This search covers 10 crystals of four elements. The target is a maximum zone-centre phonon frequency without LO shift of 657.7 cm⁻¹, within 20.0 cm⁻¹. PBEsol calculations in the unnamed code are run for one candidate at a time. The candidates and their volumes per atom, known from earlier calculations, are shown in the table below.

```json
[
  {"candidate": "LiAlCo4Se8 (F-43m)", "volume per atom (Å³)": 18.18},
  {"candidate": "NbWSiC (Pmm2)", "volume per atom (Å³)": 13.38},
  {"candidate": "TaAlPb2O6 (Fm-3m)", "volume per atom (Å³)": 11.99},
  {"candidate": "Sr2NbAlO6 (Fm-3m)", "volume per atom (Å³)": 11.71},
  {"candidate": "Mg2GaAgSe4 (I-42m)", "volume per atom (Å³)": 25.20},
  {"candidate": "HfRuWC (P-6m2)", "volume per atom (Å³)": 13.56},
  {"candidate": "HfTiPb2O6 (Fm-3m)", "volume per atom (Å³)": 12.95},
  {"candidate": "Ga6SbAs3P2 (P3m1)", "volume per atom (Å³)": 22.71},
  {"candidate": "Cd3Hg2SeS4 (I-4m2)", "volume per atom (Å³)": 25.62},
  {"candidate": "In2CuBiSe2 (I-4m2)", "volume per atom (Å³)": 28.26}
]
```

For crystals of four elements, earlier results link the volume per atom and the maximum zone-centre phonon frequency without LO shift. Where the volume per atom is larger, the maximum zone-centre phonon frequency without LO shift is mostly lower. This guides the selection.

The first candidate is Cd3Hg2SeS4. Its maximum zone-centre phonon frequency without LO shift comes out as 279.0 cm⁻¹. The value is below the target. The next candidate needs a smaller volume per atom. LiAlCo4Se8 has 18.18 Å³ and gives 364.3 cm⁻¹. The result falls short of the target. So we choose Sr2NbAlO6, whose volume per atom is smaller at 11.71 Å³. Its result is 839.0 cm⁻¹. The target is estimated at a volume per atom of about 14.18 Å³ by a straight line through the last two points, and HfRuWC, with 13.56 Å³, is the closest remaining choice. It gives 662.6 cm⁻¹. This crystal meets the requirement. The search ends after four runs.